We want to find the biaxial strain in the (001) plane at which the volume per atom of Pt3SiGe (Cmcm) reaches 15.419 Å³, within 0.020 Å³. To answer this, we run MACE-MPA-0 calculations in MACE 0.3.16. Keep in mind that runs are possible at -3, -2, -1 and 0 % and at no other settings.

A first run at -1 % gives a value of 15.611 Å³. The result is too high. Physics helps with the next choice here: stretching a crystal usually gives it more volume. Following this, we move to -3 %, which gives 15.431 Å³. The result is within the tolerance of the target value, so no further runs are needed. In total the search took two runs.